Selecting from crystals of space group P6/mmm by density of states near the Fermi level

Among 10 crystals of space group P6/mmm, the search looks for a density of states near the Fermi level of 0.312 states/eV per atom, within 0.020 states/eV per atom. Each candidate receives its own calculation with rSCAN in GPAW 26.7.0. The following table gives the mean nearest-neighbour distance of each candidate from earlier calculations.

| candidate | mean nearest-neighbour distance (Å) |
|---|---|
| Cu2Mo | 2.454 |
| AlB2 | 1.943 |
| YZn5 | 2.638 |
| ScB2 | 2.049 |
| HfB2 | 2.044 |
| LaZn5 | 2.701 |
| HfC2 | 2.060 |
| CaZn5 | 2.662 |
| YGa2 | 2.668 |
| LaCu2 | 2.707 |

The search relies on a trend from earlier results for crystals of space group P6/mmm: where the mean nearest-neighbour distance is larger, the density of states near the Fermi level is mostly higher as well.

Starting with HfC2, the search obtains 0.259 states/eV per atom.

Too low. A candidate with a larger mean nearest-neighbour distance follows, namely YZn5 at 2.638 Å, and yields 0.283 states/eV per atom.

The result falls short of the target. The search moves to a larger mean nearest-neighbour distance and takes YGa2 (2.668 Å), which gives 0.365 states/eV per atom.

The result exceeds the target. The search moves to a smaller mean nearest-neighbour distance and takes CaZn5 (2.662 Å), which gives 0.311 states/eV per atom.

The crystal therefore fits the target, which ends the search.